The study seeks the pressure at which ZnSnO2 (Pmm2) has a lattice parameter a of 5.4901 Å, within 0.0040 Å. We run PBE+D3(BJ) in VASP 6.6.1 to find it. Runs are available at 0, 2, 4 and 6 GPa and at no other setting.

The first run, at 0 GPa, gives 5.5185 Å. With the value too high, the study turns to the side that the physics favours, because pressure usually shortens the lattice parameters. It runs 2 GPa and obtains 5.4897 Å.

That meets the target of 5.4901 Å within the tolerance, and the search stops after two runs. Between the runs, the value would reach exactly 5.4901 Å at about 1.97 GPa.